Progress on matching a set formation energy among crystals that contain niobium

Which of 12 crystals that contain niobium has a formation energy of -2.8423 eV/atom, within 0.1000 eV/atom? To answer this, we calculated the formation energy of the candidates one at a time, with PBE in VASP. Previous calculations provide the mean nearest-neighbour distance for all candidates, which are summarised in the table that follows.

| candidate | structure | mean nearest-neighbour distance (Å) |
|---|---|---|
| Nb2WGe6 | C222 | 2.6628 |
| NbVO4 | Pmmm | 1.9927 |
| YbNbO4 | Cmmm | 2.0256 |
| TiTa2Nb2N5 | R3m | 2.1799 |
| Nb8C5 | R-3m | 2.1869 |
| HfNbO4 | Pmmn | 2.0471 |
| NbInO4 | P2/c | 1.9682 |
| NbCrSiC | P4/mmm | 2.2893 |
| Ta2NbSi6 | C222 | 2.5831 |
| Sr4Ti2NbSnO12 | I4/mmm | 2.1609 |
| NaNbO3 | Cmcm | 2.0943 |
| TiNbCoRu | P4mm | 2.6364 |

For crystals that contain niobium, previous results indicate that the formation energy tends to be higher where the mean nearest-neighbour distance is larger, and the choice of the next candidate followed this trend.

For Nb2WGe6, the first candidate, the formation energy turned out to be -0.1872 eV/atom. With the value above the target, we moved to NaNbO3, whose mean nearest-neighbour distance of 2.0943 Å is smaller, and found -2.5368 eV/atom. A linear estimate from the latest two points places the target at a mean nearest-neighbour distance of about 2.0204 Å, and YbNbO4, whose mean nearest-neighbour distance of 2.0256 Å is closest among those left, gave -3.1156 eV/atom. The last two results, joined by a straight line, suggest a mean nearest-neighbour distance of about 2.0580 Å. The nearest remaining candidate is HfNbO4 (2.0471 Å), for which we found -2.9159 eV/atom. This is the crystal that was sought, so the search ended here after four runs.